This entry documents a search for the biaxial strain in the (001) plane at which Hf2TiCN2 (Imm2) attains a density of 10.7 g/cm³ (tolerance 0.1 g/cm³), using PBEsol in GPAW. Calculations are available only at the following settings: 0, +0.75, +1.5 and +2.25 %.

The run at 0 %, the first of the series, gives 11.1 g/cm³. As stretching a crystal usually lowers its density, and the value obtained so far was too high, the search continued with +0.75 %. The result was 11.0 g/cm³. The change was in the correct direction but too small, so the search continues to +1.5 %, which gives 10.9 g/cm³. The previous step approached the target without reaching it. A run further on, at +2.25 %, yields 10.7 g/cm³. As the result falls within the tolerance, the search is complete.

The table below summarises the runs described above, listed in the sequence in which they were made.

| strain (%) | density (g/cm³) |
|---|---|
| 0 | 11.1 |
| 0.75 | 11.0 |
| 1.5 | 10.9 |
| 2.25 | 10.7 |